Matching a target interlayer binding energy among sheets that contain platinum

Among 11 sheets that contain platinum, which one comes to an interlayer binding energy of 0.687 J/m², within 0.020 J/m²? To find out, PBE+D3(BJ) calculations are run in VASP, one crystal at a time. From previous calculations, the layer spacings of the candidates are:

\begin{tabular}{lrr}
\hline
candidate & form & layer spacing (Å) \\
\hline
PtBrCl & turned 180°, Br over Br & 5.2899 \\
Pt2TeS & turned 180°, S over Pt & 6.5941 \\
PtO2 & parallel, O over O & 4.8450 \\
PtSe2 & parallel, Se over Pt & 5.5778 \\
PtS2 & parallel, S over S & 5.9732 \\
PtTeSe & parallel, Te over Se & 6.3283 \\
NiPtSe2 & turned 180°, Se over Se & 6.3080 \\
PtSeS & parallel, S over Se & 6.0729 \\
Pt2TeSe & turned 180°, Se over Pt & 6.6812 \\
PtTe2 & parallel, Te over a deeper Te & 5.1870 \\
Pt3Te2Se4 & turned 180°, Se over Te & 14.9808 \\
\hline
\end{tabular}

In previous results for sheets that contain platinum, the interlayer binding energy is mostly higher when the layer spacing is larger. That trend guides which candidate to try. We start with PtSe2. Its interlayer binding energy comes out as 0.440 J/m². That is below the target, so the next candidate has a larger layer spacing: Pt2TeSe, at 6.6812 Å. It gives 0.830 J/m². From the last two results, a straight line meets the target at a layer spacing of roughly 6.2766 Å. Among those left, NiPtSe2 is nearest with 6.3080 Å, and its result is 0.691 J/m². That matches the target 0.687 J/m² within the tolerance, and the search ends after three runs.